At which pressure does the lattice parameter b of AlIn2As2P (Cm) reach 4.03 Å, within 0.01 Å? We answer this with MACE-MPA-0+D3(BJ) calculations in MACE. Only the settings 0, 2, 4 and 8 GPa are available for runs.

Starting at 0 GPa gives 4.16 Å. It is known that pressure usually shortens the lattice parameters. The value so far is too high, so the next run uses 2 GPa, with a result of 4.13 Å. The linear estimate from the last two runs is about 8.7 GPa. We use the closest setting, 8 GPa, and get 4.04 Å. The result lies within the tolerance, and the target of 4.03 Å is met after three runs.